Which of 11 indium-doped crystals that contain aluminium has a change in volume per atom of 1.32 %, within 0.07 %? I calculated the change in volume per atom with MACE-MPA-0 in MACE 0.3.16, one candidate at a time.

Here is the distance to the site's neighbours of each candidate, as found in earlier calculations.

```
candidate   crystal structure                                                               defect  mean distance to neighbours (Å)
AlGa3Sb4                   Pm                                           In-doped, cell of 32 atoms                            2.826
AlN                 rock salt                                           In-doped, cell of 54 atoms                            2.155
AlCuSi2N4                 I-4                                           In-doped, cell of 32 atoms                            2.119
Al2CdS4                spinel                                           In-doped, cell of 28 atoms                            2.489
Al2GaN3                    Pm                                           In-doped, cell of 24 atoms                            2.109
Al                        hcp                                           In-doped, cell of 48 atoms                            2.947
Al2AsP                    R3m                                           In-doped, cell of 28 atoms                            2.580
Al2CuIr                  Cmme  In-doped, +1.2% biaxial strain in the (010) plane, cell of 32 atoms                            2.781
MgAl                     R-3m                                           In-doped, cell of 32 atoms                            3.103
Zn2Al3GaO8               R-3m                                           In-doped, cell of 28 atoms                            2.056
Al6CuPt                P4/mmm                                           In-doped, cell of 32 atoms                            2.952
```

Among indium-doped crystals that contain aluminium, earlier results suggest that a larger distance to the site's neighbours mostly goes with a smaller change in volume per atom. That gave me a way to choose.

The first candidate is In-doped Al6CuPt, and its change in volume per atom comes out as 1.75 %. The value is too high, so the next candidate has a larger distance to the site's neighbours: In-doped MgAl, at 3.103 Å, giving 1.33 %. With this, the search is over: this crystal is the one I was after.